# Screening point defects in crystals that contain oxygen for a target change in volume per atom

This entry records a search among 9 point defects in crystals that contain oxygen for one with a change in volume per atom of 3.5 %, within 0.2 %. Candidates are calculated one after another with PBEsol, using the unnamed plane-wave code.

Previously calculated values of the distance to the site's neighbours are as follows for each candidate.

```
candidate   crystal structure                      defect  mean distance to neighbours (Å)
ZnCr2Se2O2                 Cm   P-doped, cell of 28 atoms                            2.348
TiNiO3                    R-3  Nb-doped, cell of 40 atoms                            2.003
MgO                 rock salt   F-doped, cell of 32 atoms                            2.222
GaBiTeO6                 P312  Al-doped, cell of 54 atoms                            1.920
In2O3                     R3m  Ge-doped, cell of 35 atoms                            1.868
PbSb2S3O3                  Cm  Ge-doped, cell of 27 atoms                            1.857
LuYO2F2                   R3m   S-doped, cell of 24 atoms                            2.867
InGaZnO4                  R3m  Co-doped, cell of 28 atoms                            1.966
Zn3CoO4                    Pm  Mg-doped, cell of 32 atoms                            1.970
```

Among point defects in crystals that contain oxygen, a larger distance to the site's neighbours has mostly gone with a larger change in volume per atom in earlier results. The search uses this to pick the next candidate. The first calculation, for Ge-doped PbSb2S3O3, gives a change in volume per atom of -0.7 %. Since this lies below the target, the next candidate is F-doped MgO, with a larger distance to the site's neighbours of 2.222 Å. It gives 3.5 %. This is the crystal being sought, so the search ends here.